In this example, the strain along [010] under uniaxial stress is sought at which the static permittivity of ZrHfTi2O8 (Cm) reaches 18.92, within 0.10. The question is answered by calculations with PBEsol in the unnamed code. Runs are restricted to a fixed set of settings, namely -3, -2, -1 and 0 %.

A value of 20.47 is found in the first run, which is made at 0 %. A value that is too high was found at the first setting, which lies at the edge of the available range. All remaining candidates are on one side of it. −1 % is therefore chosen, and the result is 19.58. By a linear estimate through the last two points, about −1.7 % would be needed. The run is therefore made at −2 %, the nearest available setting, and gives 18.92. The difference from the target, 18.92, is now within the tolerance, so the search can be ended.